**Search for a prescribed effective hole mass among crystals of three elements**

GLLB-SC calculations in GPAW 26.7.0, one candidate at a time, are used to find which of 13 crystals of three elements reaches an effective hole mass of 0.58 mₑ within 0.03 mₑ. Structures were relaxed beforehand with r2SCAN+D3(BJ). Previously calculated minimum direct gaps of the candidates are given below.

\begin{tabular}{lrr}
\hline
candidate & structure & minimum direct gap (eV) \\
\hline
Ga3InSe4 & Cm & 1.43 \\
HfSeS & P2/m & 1.55 \\
Ga2TeSe & P6\_3mc & 1.09 \\
Sn2Se3S & P-3m1 & 1.71 \\
Bi3SbTe6 & Pm & 0.80 \\
BiSBr & Pnma & 3.52 \\
InTeI & P2\_1/c & 2.01 \\
Ga2SeS & P6\_3mc & 2.33 \\
Ga4Se3S & Cm & 2.01 \\
Sb4Se3S3 & Pmn2\_1 & 1.93 \\
W2Se3S & C2/m & 1.82 \\
In4SeS3 & P-3m1 & 1.59 \\
MoTeSe & C2/m & 1.53 \\
\hline
\end{tabular}

Earlier results show that crystals of three elements with a larger minimum direct gap mostly have a larger effective hole mass. The selection follows this trend. The first candidate, Bi3SbTe6, gives 0.18 mₑ. To raise the result, the next candidate has a larger minimum direct gap: In4SeS3 at 1.59 eV, yielding 0.35 mₑ. This is too low, so a crystal with a larger minimum direct gap follows: InTeI (2.01 eV), giving 0.57 mₑ. This crystal fulfils the requirement, and the search is complete after three runs.